The aim is to find the biaxial strain in the (001) plane at which the volume per atom of Bi4PClO4 (C2/m) equals 19.736 Å³ to within 0.040 Å³. I use MACE-MPA-0 calculations carried out with MACE. For this question I was limited to -3, -2, -1 and 0 %.

I start at 0 % and obtain 20.237 Å³. At this point my result was too high. It is known that stretching a crystal usually gives it more volume, so the next setting I chose was -2 %, and it yielded 19.744 Å³. This is close enough to 19.736 Å³ to meet the tolerance, and I stopped there.